# Determination of the biaxial strain in the (0001) plane giving a set volume per atom for TiSiC2 (P3m1)

Target: a volume per atom of 12.11 Å³ within 0.02 Å³ for TiSiC2 (P3m1). Variable: biaxial strain in the (0001) plane. Calculations: PBE, SIESTA. Given: calculations can be carried out at -2, -1, 0, +1 and +2 % and at no intermediate or further setting.

At 0 %, the first run gives 11.91 Å³. The value is too low. Given that stretching a crystal usually gives it more volume, the appropriate next setting is +1 %. The run with +1 % gives 12.01 Å³. By a straight line through the last two points, the target lies at about +2.0 %. Next run at +2 %, the nearest possible setting, gives 12.10 Å³. This is within the tolerance, and the search ends.

Table of runs, in the order performed:

| strain (%) | volume per atom (Å³) |
|---|---|
| 0 | 11.91 |
| 1 | 12.01 |
| 2 | 12.10 |